You wanted to know at which biaxial strain in the (001) plane FeNiGe2 (Pmc2_1) has a density of 8.16 g/cm³, to within 0.01 g/cm³. I ran PET-OMat-S in UPET at several settings to find out. Only -2.25, -1.5, -0.75 and 0 % are available as settings for these runs.

I started at 0 %, which gave 8.03 g/cm³. With the current value too low, and given that stretching a crystal usually lowers its density, the sensible next step was -0.75 %. It produced 8.10 g/cm³.

Drawing a straight line through the last two results puts the target near -1.39 %, so I went to the closest setting, -1.5 %, and got 8.16 g/cm³. This lands close enough to the target of 8.16 g/cm³, and the search ended after three runs.